This section concerns the pressure needed for the lattice parameter c of Ba2HfO4 (I4/mmm) to reach 13.18 Å, within a tolerance of 0.02 Å. I ran PBE calculations in VASP 6.6.1 at successive settings. Calculations can be carried out only at the following settings: 0, 4, 8 and 12 GPa.

I started the search at 0 GPa, which gave 13.63 Å. It is known that pressure usually shortens the lattice parameters. As my value so far was too high, I moved to 8 GPa, where the calculation gave 13.31 Å. A straight line through the last two runs reaches the target at about 11.3 GPa. The nearest available setting is 12 GPa, which gave 13.19 Å. The result agrees with the target within the tolerance, and the search was complete after three runs.